At which pressure does the change in volume per atom of CaSi (Cmcm) reach −3.5 %, within 0.4 %? Calculations with PET-OMat-S in UPET answer this. The runs are limited to 2, 4, 6 and 8 GPa.

The first run, at 4 GPa, gives −6.5 %. This lies below the target. A second run at 2 GPa should show which way to go. It yields −3.5 %. This result meets the target. The search stops after two runs.